Goal: find the pressure at which the volume per atom of V2O5 (Pmmn) reaches 12.71 Å³, within 0.02 Å³. Calculations with PET-OMat-S+D3(BJ) in UPET answer this. The settings open to us are limited to 0, 0.5, 1 and 2 GPa.

Starting at 2 GPa: 12.52 Å³. Pressure lowers the volume per atom. With the current value too low, that points to 0.5 GPa, which gives 12.82 Å³.

A straight line through the last two runs reaches the target at about 1.05 GPa. The nearest available setting is 1 GPa, which gives 12.70 Å³. Target reached within the tolerance after three runs, so no further runs are needed.